Among 9 crystals that contain germanium, one is sought whose band gap equals 1.08 eV within 0.10 eV. The candidates are calculated one after the other with revPBE in ABINIT. Prior to the calculations, each crystal structure had been relaxed with PBE. The table below lists the mean atomic mass of each candidate, which is already known.

```
candidate     structure  mean atomic mass (u)
HfGeO4            P-4m2                    53
SiGe        zinc blende                    50
PtGe               Pnma                   134
GePb        zinc blende                   140
SiGe          NiAs type                    50
HfSi2GeO8         I-4m2                    36
Zr2HfGeO8            Cm                    47
Si4Ge3SnC2           Cm                    47
Ti2GeO6            C222                    29
```

Among crystals that contain germanium, the band gap has in earlier results mostly fallen as the mean atomic mass rises, and the search is guided accordingly.

Starting with GePb, the calculated band gap is 0.00 eV.

The result lies below the target. The next choice is therefore PtGe, whose mean atomic mass of 134 u is lower. Its result is 0.00 eV.

As the value falls short of the target, the next candidate should have a lower mean atomic mass. This is HfGeO4, at 53 u, which gives 1.10 eV.

This crystal is therefore the one sought, and the search ends.